A wanted volume per atom for SrGaSnH (P3m1) by adjusting the strain along [0001] under uniaxial stress

Sought: the strain along [0001] under uniaxial stress that brings the volume per atom of SrGaSnH (P3m1) to 21.99 Å³, within 0.04 Å³. Each run uses PBEsol in Quantum ESPRESSO. Only the settings 0, +1.5, +3 and +4.5 % are available for calculation, and no values in between can be run.

The search begins at 0 %, with a result of 21.28 Å³. It is known that stretching a crystal usually gives it more volume. Because the current value is too low, the next run used +3 % and obtained 21.75 Å³. By a straight line through the last two runs, the target lies at about +4.5 %. Taking the nearest setting, +4.5 %, the result is 21.99 Å³. That meets the target: at +4.5 %, the result is 21.99 Å³, after three runs.